Among 9 crystals of space group Immm, we look for one with a Young's modulus of 210 GPa, to within 6 GPa. Calculations use PBEsol in VASP, one candidate per run. Earlier calculations give the following values of volume per atom for the candidates:

```
candidate  volume per atom (Å³)
HfSi3O8                    9.04
HfSn3O8                   12.28
Sc3In2N5                  11.76
HfGe3O8                   10.23
NbPd2                     15.23
GeSn3O8                   11.51
Sr2PdSe3                  26.27
Ca2CuO3                   12.27
Sr2PdO3                   14.81
```

Earlier results for crystals of space group Immm show that those with a larger volume per atom mostly have a lower Young's modulus. We use this to guide the choice.

First up is Sc3In2N5, which gives 304 GPa.

That result is too high, so a crystal with a larger volume per atom comes next: NbPd2, whose volume per atom is 15.23 Å³. It gives 234 GPa.

The value is above the target. A larger volume per atom is therefore sought, and Sr2PdSe3 (26.27 Å³) is calculated next, giving 59 GPa.

The search ends here without a match. Going by the results so far and the rule that guided the search, the crystal we want should have a volume per atom between 15.23 Å³ and 26.27 Å³, but none of the untried candidates falls in that range. The closest result came from NbPd2, at 234 GPa.